Exercise: which of 12 crystals that contain tellurium has a minimum direct gap of 1.087 eV, within 0.050 eV? The minimum direct gap is calculated one candidate at a time with PBEsol in VASP.

For all candidates, the mean atomic mass is available beforehand:

| candidate | mean atomic mass (u) |
|---|---|
| Mg3CdTe4 (Cm) | 86.97 |
| MgZn2Te2Se (Imm2) | 81.54 |
| ZnBeCdTe3 (P3m1) | 94.93 |
| Y2Ni2SiTe (R3m) | 75.15 |
| Pb2TeS (R-3m) | 143.51 |
| Mg6Te2Se3S (P3m1) | 55.83 |
| Pb2TeS (C2/m) | 143.51 |
| Rb2TeBr6 (Fm-3m) | 86.44 |
| Cd2PbTe3 (P3m1) | 135.80 |
| HfTeO4 (Cmmm) | 61.68 |
| ZnCd2Te3 (Imm2) | 112.17 |
| MgZnTeSe (P3m1) | 74.06 |

The choice is guided by a trend seen in earlier results for crystals that contain tellurium: a higher mean atomic mass mostly comes with a smaller minimum direct gap. Start with HfTeO4. The result is 1.738 eV. The result exceeds the target. We therefore choose ZnBeCdTe3, whose mean atomic mass is higher (94.93 u), and obtain 1.154 eV. The value exceeds the target, so the choice moves to a higher mean atomic mass. Cd2PbTe3 (135.80 u) gives 1.107 eV. This crystal is the one sought, and the search ends.